This entry records the search for a crystal, among 10 crystals of space group Imm2 that contain oxygen, with a bulk modulus of 144 GPa, within 2 GPa. The bulk modulus is calculated with PET-OMat-S in UPET 0.3.1, one candidate at a time. Earlier calculations provide the volume per atom for every candidate, as given in the following table.

| candidate | volume per atom (Å³) |
|---|---|
| Ta2NbMnO8 | 12.231 |
| VMoSn2O8 | 11.860 |
| TaNbV2O8 | 11.591 |
| TiWO4 | 18.910 |
| TiTa2VO8 | 11.629 |
| TaNbAl2O8 | 10.654 |
| CrOsW2O12 | 13.946 |
| TiTa2CrO8 | 11.418 |
| TiTa2NbO8 | 11.834 |
| Hf2SiSnO8 | 11.482 |

In earlier results for crystals of space group Imm2 that contain oxygen, those with a larger volume per atom have, for the most part, a lower bulk modulus. The selection of candidates takes this into account.

Calculated first, TaNbV2O8 gives a bulk modulus of 201 GPa.

Too high, so CrOsW2O12 is tried next, with a larger volume per atom of 13.946 Å³. Its result is 145 GPa.

This crystal therefore meets the target of 144 GPa within the tolerance and is the one sought.